This workflow looks for the biaxial strain in the (0001) plane that brings the strain normal to the plane of Ti3Ga (P6_3/mmc) to -0.370 %, allowing a deviation of 0.090 %, and answers the question with r2SCAN calculations in the unnamed plane-wave code. No runs can be made between the listed settings, which are -1.5, -0.75, +0.75 and +1.5 %.

A first calculation at -0.75 % yields 0.419 %. The value obtained so far is too high. Because a crystal that is stretched in a plane usually gets thinner across it, the search moves to +1.5 %, which gives -0.918 %. Drawing a straight line through the two most recent results puts the target near +0.58 %, so the next run uses the closest available setting, +0.75 %, and obtains -0.424 %. With this, the target of -0.370 % is met within the tolerance, and no further runs are needed.

The table below lists every run described above, in the order in which it was made.

| strain (%) | normal strain (%) |
|---|---|
| -0.75 | 0.419 |
| 1.5 | -0.918 |
| 0.75 | -0.424 |